## Finding a target band gap among crystals of space group Pc that contain sulfur

We search 9 crystals of space group Pc that contain sulfur for a band gap of 0.402 eV, within 0.020 eV, calculating one candidate at a time with PBE in VASP 6.6.1.

From earlier calculations, each candidate has the following volume per atom:

| candidate | volume per atom (Å³) |
|---|---|
| GaAgSeS | 23.853 |
| Ru2SnSeS2 | 18.156 |
| ZrTiS4 | 18.932 |
| HfSnS4 | 21.308 |
| HfVS4 | 18.885 |
| HfWS4 | 19.205 |
| ZrSnS4 | 21.599 |
| Zn3Cd3Te2Se2S2 | 27.146 |
| ZrWS4 | 19.429 |

For crystals of space group Pc that contain sulfur, earlier results link a larger volume per atom to a larger band gap in most cases. We let this steer the search.

Our first choice, Zn3Cd3Te2Se2S2, yields 0.642 eV. Too high. A smaller volume per atom should help, so we try GaAgSeS (23.853 Å³) and get 0.478 eV. Joining the last two results with a straight line, we expect the target near a volume per atom of 22.327 Å³. The nearest candidate left is ZrSnS4, with 21.599 Å³. It yields 0.397 eV. That value matches the target, 0.402 eV, and the search ends after three runs.